### Determination of the number of layers at which ZrSe2 (CdI2 type) attains a target band gap

The number of layers at which the band gap of ZrSe2 (CdI2 type) reaches 0.208 eV, within 0.009 eV, was sought by calculations at the PBE+D3(BJ) level with GPAW. Runs are available at 1, 2, 3 and 4 layers only.

A first calculation was made at 1 layer, yielding 0.373 eV. A value above the target was obtained in the first run, which used a setting at one end of the range. The search is therefore continued on the one remaining side, with 2 layers. The result is 0.262 eV.

The direction of the last step was correct, but a larger change was required. At 4 layers, 0.185 eV was obtained. The target falls between the values obtained at 2 layers and 4 layers. An intermediate run at 3 layers gave 0.212 eV. The target of 0.208 eV is thus met within the tolerance, and the search is ended after four runs.